For In2CuAg (Pmm2), which pressure brings the lattice parameter c to 5.585 Å? We accept a result within 0.030 Å. Calculations are done with MACE-MPA-0, using MACE. The available settings are 0, 4, 8 and 16 GPa. No other values can be run.

First run: 0 GPa. Result: 5.917 Å.

So far the value is too high. Physics helps here: pressure usually shortens the lattice parameters. The next run therefore uses 8 GPa and gives 5.419 Å.

The last two runs define a straight line. It meets the target at roughly 5.3 GPa. At 4 GPa, the nearest setting, we get 5.564 Å.

The tolerance is met, and no further run is needed.

All runs so far are collected in the table below, in order.

```
pressure (GPa)  c (Å)
0               5.917
8               5.419
4               5.564
```